The aim is to find, among 8 crystals of three elements, one with a mean nearest-neighbour distance of 2.176 Å to within 0.030 Å. Each candidate was calculated in turn with SG4 in VASP. Known values of the mean atomic mass for the candidates are as follows.

| candidate | structure | mean atomic mass (u) |
|---|---|---|
| AlInAu6 | P4/mmm | 165.5 |
| MgHfN2 | I4_1/amd | 57.7 |
| BaTiO3 | P4mm | 46.6 |
| In2SbAs | Pmn2_1 | 106.6 |
| ZrTiO4 | I-4m2 | 33.8 |
| SrZn2N2 | P-3m1 | 49.3 |
| Sc2ZnGa | P4/mmm | 56.3 |
| NbRuGe | P-6m2 | 88.9 |

Among earlier results for crystals of three elements, those with a higher mean atomic mass mostly have a larger mean nearest-neighbour distance, which guides the choice here. We began with BaTiO3, which gives 2.088 Å. The result is below the target, so we moved to MgHfN2, whose mean atomic mass is higher at 57.7 u. It gives 2.183 Å. This meets the target of 2.176 Å, so it is the crystal in question.